Target: a density of 3.472 g/cm³, within 0.100 g/cm³, for one of 13 crystals that contain cadmium. Calculations are done one at a time with PBE in the unnamed plane-wave code.

The mean atomic mass, already known, is listed for each candidate:

| candidate | structure | mean atomic mass (u) |
|---|---|---|
| Zn2Be5Cd2HgTe10 | Cm | 93.9 |
| Mg3CdSe4 | I-42m | 62.7 |
| BaCd3Se4 | Fmmm | 98.8 |
| Be2CdS2 | P6/mmm | 38.9 |
| CdCl | zinc blende | 73.9 |
| CdS2 | C2/c | 58.8 |
| Zn3CdO | Cmmm | 64.9 |
| Cd2S5 | P1 | 55.0 |
| SrCdSiS4 | Ama2 | 50.9 |
| Cd2SO | P-4m2 | 68.2 |
| Cd3Te2Se | P6_3mc | 111.9 |
| Cd2BiO2 | P4mm | 93.2 |
| Cd2P | antifluorite | 85.3 |

Choice of candidate uses a trend from earlier results: among crystals that contain cadmium, those with a higher mean atomic mass mostly have a higher density.

Run 1 is Mg3CdSe4. Result: 3.771 g/cm³.

Since the value is too high, a crystal with a lower mean atomic mass is chosen next. This is CdS2, with 58.8 u, and it gives 4.142 g/cm³.

For CdS2 the value went the wrong way. The mean atomic mass alone does not decide the outcome. To bring the value down, SrCdSiS4 is chosen (mean atomic mass 50.9 u, lower). Result: 3.419 g/cm³.

This is the crystal that was looked for, so the search stops here.